**Band gap screening of crystals of space group Cm**

We search 11 crystals of space group Cm for a band gap of 0.7 eV within 0.1 eV, running GLLB-SC in GPAW on one candidate after another. The structures are relaxed with r2SCAN+D3(BJ) first and then used as they are.

Below, the table shows the mean atomic mass already available for all candidates.

```
candidate	mean atomic mass (u)
Mo4Te2SeS5	73.19
Ga4SeS3	56.76
Ga3In3Se4S2	77.80
Bi3SbS6	94.11
ZrSn2Se3S3	73.53
HfSn2SeS5	72.80
Hf2TiSe3S3	81.99
Bi3SbTe5S	141.88
In2SeS	85.17
AlB7N8	13.42
Ga8Se5S3	65.55
```

Within crystals of space group Cm, a higher mean atomic mass mostly means a smaller band gap, as earlier results show. This trend steers the selection. Starting with Bi3SbS6, we obtain 1.8 eV. Too high. The next choice is Bi3SbTe5S, with a higher mean atomic mass of 141.88 u, and it returns 0.7 eV. This crystal meets the target of 0.7 eV, so the search ends after two runs.